**Which strain along [010] under uniaxial stress gives Ga7InSe4S4 (Cm) the uniaxial stress we want?**

At which strain along [010] under uniaxial stress does the uniaxial stress of Ga7InSe4S4 (Cm) reach −0.9 GPa, within 0.2 GPa? We answer this with PBE+D3 calculations in SIESTA 5.4.2. The settings you can choose from are -2, -1, +1 and +2 %, and nothing in between can be run.

The first run, at +1 %, gives 0.7 GPa.
So far the value is too high. Since more stretching needs more tensile stress, the next run uses −2 %, which gives −1.8 GPa.
From a straight line through the last two points, the target should lie near −0.9 %. The closest setting we can use is −1 %, and there the result is −0.9 GPa.
That is close enough to the target of −0.9 GPa, and we stop after three runs.

The table gives the complete set of runs described above, from first to last.

| strain (%) | uniaxial stress (GPa) |
|---|---|
| 1 | 0.7 |
| −2 | −1.8 |
| −1 | −0.9 |